# Band gap of films that contain lanthanum: search for a target value

The aim was to find which of 12 films that contain lanthanum had a band gap of 1.589 eV, within 0.080 eV. The band gap was calculated for one candidate at a time with PBEsol in VASP 6.6.1. Values of the mean nearest-neighbour distance from earlier calculations are given below for all candidates.

| candidate | crystal structure | film | mean nearest-neighbour distance (Å) |
|---|---|---|---|
| LaSi(001) | Pnma | 9.0 Å | 2.760 |
| LaTe(110) | rock salt | 6.8 Å | 3.119 |
| La2Ni3(110) | Cmce | 6.6 Å | 2.455 |
| La2ZnNiO6(11-20) | R-3 | 8.2 Å | 1.967 |
| LaScO3(001) | Pnma | 5.6 Å | 2.087 |
| Ca3La2Cd15(111) | – | 13 Å, La at the surface | 3.103 |
| NaLaO2(001) | I4_1/amd | 5.7 Å | 2.344 |
| La2Zn2SbPO2(100) | – | 8 Å, P at the surface | 2.360 |
| LaCuSO(100) | P4/nmm | 7.9 Å | 2.253 |
| La2BiSb(11-20) | R-3m | 4.6 Å | 3.082 |
| LaAlTe3(100) | I-4m2 | 8.8 Å | 2.740 |
| La2GdP3(001) | – | 8 Å, La at the surface | 2.827 |

Previous results for films that contain lanthanum indicated that the band gap mostly fell as the mean nearest-neighbour distance rose, those with a larger mean nearest-neighbour distance having a smaller band gap. The search followed this.

The first candidate was LaSi(001), with a band gap of 0.000 eV. Being too low, the result pointed to a smaller mean nearest-neighbour distance. LaCuSO(100) (2.253 Å) was calculated next and gave 1.594 eV. The crystal sought had been found, after two runs.